We want the pressure at which HfNiSi (half-Heusler) has a minimum optical phonon frequency of 244.70 cm⁻¹. A deviation of up to 2.00 cm⁻¹ is acceptable. The calculations use PBE in VASP 6.6.1. Only the settings 0, 4, 8 and 16 GPa are open to us.

At 0 GPa, the first run yields 235.91 cm⁻¹. The first run used an extreme setting. Its value is too low. Only settings on one side remain. The next run uses 4 GPa. It gives 245.88 cm⁻¹. The target was 244.70 cm⁻¹. This result lies within the tolerance, so we stop after two runs. Exactly 244.70 cm⁻¹ would correspond to about 3.53 GPa, interpolated between the runs.